Picking a crystal from crystals that contain barium by its elastic constant C33

Target: an elastic constant C33 of 353 GPa, with a tolerance of 9 GPa. Candidates: 13 crystals that contain barium. Each is calculated in turn with SevenNet-l3i5 in SevenNet.

Earlier calculations give the following values of mean nearest-neighbour distance for the candidates:

| candidate | structure | mean nearest-neighbour distance (Å) |
|---|---|---|
| Ba3Zr2Nb2O12 | R-3m | 2.191 |
| BaTiAl2O6 | P4/mmm | 1.990 |
| Ba2HfCrO6 | P4/mmm | 2.178 |
| Ba2SrSn3O9 | P-3m1 | 2.248 |
| BaPd2AsP | P4mm | 2.655 |
| Ba2SrNb3O9 | P-3m1 | 2.234 |
| Ba3MgP2O | P4/mmm | 2.578 |
| BaSrIr2O6 | P4/mmm | 2.174 |
| BaSr2HfTi2O9 | P-3m1 | 2.160 |
| BaSr2Ti3O9 | P-3m1 | 2.145 |
| Ba2YNbO6 | P4/mmm | 2.248 |
| BaSrTi2O6 | R3m | 2.058 |
| BaCd2BiSb | P3m1 | 3.088 |

Earlier results for crystals that contain barium point to a trend. A larger mean nearest-neighbour distance mostly comes with a lower elastic constant C33, so we pick candidates accordingly. First up is BaSr2Ti3O9, which gives 300 GPa. The result is below the target, which points to a crystal with a smaller mean nearest-neighbour distance. For BaTiAl2O6, with a mean nearest-neighbour distance of 1.990 Å, the value obtained is 349 GPa. This crystal meets the target, and the search ends after two runs.